For KRuO4 (I4_1/a), runs with PET-OMat-S in UPET search for the biaxial strain in the (001) plane that brings the volume per atom to 18.931 Å³, within 0.040 Å³. Runs are possible only at 0, +1.5, +3 and +4.5 %.

With 0 % as the starting point, the value is 18.057 Å³. The value so far is too low. Since stretching a crystal usually gives it more volume, the next run moves to +1.5 %, which gives 18.351 Å³. By a linear estimate, the target lies at about +4.5 %. Running at the nearest setting, +4.5 %, yields 18.940 Å³. This falls within the tolerance, so the search for 18.931 Å³ ends with three runs.